At which thickness of a film with (11-20) faces does the work function of Ti (P6/mmm) come to 3.81 eV, within 0.03 eV? Calculations with r2SCAN in VASP answer this. The calculations use crystal structures relaxed beforehand with another method, PBE. Only the settings 4.6, 6.9, 9.1 and 11.4 Å are available for this search.

The search begins at 11.4 Å, which yields 4.50 eV. The first result, from a setting at the end of the range, lies above the target. The remaining settings all lie on one side, and the search picks 9.1 Å from them. This run returns 4.47 eV. The step went the right way and stopped short, so the run at 4.6 Å, further along, follows and gives 3.81 eV. This lies within the tolerance, so the search stops here.

For reference, the table lists each run in the order in which it was performed.

| thickness (Å) | work function (eV) |
|---|---|
| 11.4 | 4.50 |
| 9.1 | 4.47 |
| 4.6 | 3.81 |